A crystal with an elastic constant C44 of 21 GPa, to within 4 GPa, is to be found among 16 crystals with the Heusler structure. Each candidate is calculated in turn with PET-OMat-S in UPET. The volume per atom of each candidate, known from earlier calculations, is listed in the following table.

| candidate | volume per atom (Å³) |
|---|---|
| Li2TlAg | 18.0 |
| Cr2CoRh | 12.8 |
| TiNi2Cu | 12.2 |
| ZrFe2Sn | 15.2 |
| TaCo2Ag | 13.7 |
| Sr2NdIn | 37.7 |
| Li2InCu | 15.6 |
| NbCo2Ir | 13.5 |
| V2WMo | 14.6 |
| AlFe2Si | 11.0 |
| Li2InPb | 21.0 |
| CuAgPt2 | 15.3 |
| NiAg2Sn | 17.3 |
| AlOs2W | 14.7 |
| CdCu2Pb | 18.7 |
| TaFeRu2 | 14.7 |

For crystals with the Heusler structure, earlier results indicate that the elastic constant C44 mostly falls as the volume per atom rises. Candidates were therefore chosen on this basis.

The first candidate is TiNi2Cu, and its elastic constant C44 comes out as 102 GPa.

Since the value is too high, a candidate with a larger volume per atom is chosen. Li2InPb (21.0 Å³) gives 23 GPa.

The target of 21 GPa is matched within the tolerance by this crystal, and the search was closed after two runs.